### Finding the pressure that gives Hf3Si3N8 (C2) a chosen volume per atom

At which pressure does the volume per atom of Hf3Si3N8 (C2) come to 11.18 Å³, within 0.06 Å³? This is answered with PBEsol in VASP 6.6.1. The available runs are limited to 0, 5, 10 and 20 GPa.

Starting at 0 GPa, the value is 11.52 Å³.

So far the value is too high. It is known that pressure lowers the volume per atom. The search therefore moves to 10 GPa, which gives 10.92 Å³.

A straight line through the last two points crosses the target at about 5.7 GPa. The run at 5 GPa, the nearest setting, gives 11.21 Å³.

This lies close enough to the target of 11.18 Å³. The search stops after three runs.